This example searches among 9 crystals with the rock-salt structure that contain nitrogen. The goal is a formation energy of −0.880 eV/atom, within 0.040 eV/atom. Each run calculates one candidate with MACE-MPA-0 in MACE. From earlier calculations, each candidate has a known mean nearest-neighbour distance. The table gives them.

| candidate | mean nearest-neighbour distance (Å) |
|---|---|
| NbN | 2.2252 |
| ScN | 2.2582 |
| LuN | 2.3701 |
| VN | 2.0348 |
| HfN | 2.2668 |
| TaN | 2.2238 |
| ZrN | 2.3048 |
| YN | 2.4577 |
| GaN | 2.1322 |

Earlier results for crystals with the rock-salt structure that contain nitrogen show that those with a larger mean nearest-neighbour distance mostly have a lower formation energy. We use this to choose the next candidate.

1. First we calculate YN. This gives −1.748 eV/atom.
2. The value is below the target. The next candidate should have a smaller mean nearest-neighbour distance. We take ZrN, whose mean nearest-neighbour distance is 2.3048 Å. The result is −1.744 eV/atom.
3. This is too low. So we pick a crystal with a smaller mean nearest-neighbour distance: TaN, with 2.2238 Å. It gives −0.904 eV/atom.

The search ends here, since this crystal is the one we looked for.